We sought the biaxial strain in the (010) plane at which the band gap of Ge2SiN4 (P2_1/m) reaches 2.79 eV, within 0.01 eV, using PBEsol calculations in VASP. The crystal structures had previously been relaxed with PBE. Runs are available at -2.4, -1.6, -0.8 and 0 % and at no other settings.

At -1.6 %, the calculated value is 2.72 eV. The result is under the target. A second calculation at -0.8 %, performed to find out which direction to follow, gives 2.62 eV. A linear estimate based on the last two points places the target near -2.16 %. We therefore ran at -2.4 %, the closest setting available, and obtained 2.79 eV. As this falls within the tolerance, the search stops, having taken three runs in total.

For completeness, the calculations are collected in the following table in chronological order.

\begin{tabular}{lr}
\hline
strain (\%) & band gap (eV) \\
\hline
-1.6 & 2.72 \\
-0.8 & 2.62 \\
-2.4 & 2.79 \\
\hline
\end{tabular}